## Identifying, among crystals of three elements, a crystal with a specified band gap

The aim here is to identify, among 16 crystals of three elements, a crystal whose band gap equals 1.591 eV within 0.200 eV. Candidates are calculated one after another with HSE06@PBE in GPAW. The structures used here are those obtained from a previous relaxation with PBEsol.

The table below gives the mean atomic mass of every candidate, which is known in advance.

| candidate | structure | mean atomic mass (u) |
|---|---|---|
| YNbO4 | C2/c | 40.97 |
| ZrHf3S8 | Amm2 | 73.60 |
| Ge2N2O | Cc | 37.85 |
| AlBiO4 | P3_121 | 49.99 |
| Zn3TeN4 | Pmn2_1 | 47.47 |
| B4PN3 | Cm | 14.53 |
| BiSeCl | Pnma | 107.80 |
| Li4ICl3 | Pm-3m | 32.63 |
| AlIn2P3 | Imm2 | 58.26 |
| Mg3Te2Se | I-4m2 | 67.85 |
| Si3Ge2Sn | Imm2 | 58.04 |
| HfGe5N8 | I-4 | 46.69 |
| MgWO4 | P2/c | 45.36 |
| Sr3SbP | Pmm2 | 83.12 |
| Na3LiH4 | Pm-3m | 9.99 |
| Na7LiSe4 | P-43m | 40.31 |

Among crystals of three elements, a higher mean atomic mass has in earlier results mostly gone together with a smaller band gap. The search draws on this tendency.

The search begins with Ge2N2O, whose band gap is calculated to be 4.133 eV.

Being too high, this value points to a crystal with a higher mean atomic mass. ZrHf3S8, with 73.60 u, is calculated next and gives 1.668 eV.

Accordingly, this is the crystal that was looked for, and no further candidates need be examined.